Searching crystals that contain silver for a wanted value of shear modulus

The target was a shear modulus of 19 GPa, with a tolerance of 2 GPa, and the candidates were 13 crystals that contain silver. Each run used MACE-MPA-0+D3(BJ) in MACE 0.3.16 and covered a single candidate.

The formation energy of each candidate was already known from earlier calculations and is listed below.

| candidate | formation energy (eV/atom) |
|---|---|
| CdAgPO4 (Cmcm) | -1.700 |
| LiTaNbAgO6 (R3) | -2.408 |
| InAgSe2 (P-4m2) | -0.375 |
| NaAgO (P4/mmm) | -0.836 |
| CsAgO (Cmcm) | -0.820 |
| Al2CuAgSe4 (I-4) | -0.583 |
| Li2AgCl3 (Immm) | -1.525 |
| Mg2AlAgSe4 (I-42m) | -0.921 |
| ScAlAg2O4 (P-6m2) | -2.236 |
| LaAlAg2O4 (C2/m) | -2.057 |
| InAgI2Br2 (P2/m) | -0.808 |
| AgSbH4O4 (P2/m) | -0.979 |
| Cs3AgO (P6_3/mmc) | -0.675 |

The choice was guided by earlier results for crystals that contain silver: among them, a higher formation energy mostly came with a lower shear modulus.

The first candidate was InAgSe2, whose shear modulus came out as 8 GPa.

The last value fell short of the target, so InAgI2Br2, with its lower formation energy of -0.808 eV/atom, was calculated next, giving 8 GPa.

Since the value was below the target, the search moved to a lower formation energy with AgSbH4O4, at -0.979 eV/atom, which gave 15 GPa.

The value lay below the target, so the search moved to a lower formation energy. For Li2AgCl3, with -1.525 eV/atom, the calculation gave 18 GPa.

This crystal met the target within the tolerance, and the search ended after four runs.